Target density of GaInTeSe (P2/m): scan over strain along [001] under uniaxial stress

Calculations with r2SCAN in VASP 6.6.1 were run for GaInTeSe (P2/m) to find the strain along [001] under uniaxial stress giving a density of 6.33 g/cm³, within 0.01 g/cm³. Calculations were possible only at -1.6, -0.8, 0, +0.8 and +1.6 %, so the search was restricted to these settings.

The search began with a run at 0 % and a result of 6.29 g/cm³.

The next setting followed from physics: stretching a crystal usually lowers its density. As the value was too low, we ran −1.6 %, which gave 6.33 g/cm³.

With this result inside the tolerance, the search was complete after two runs.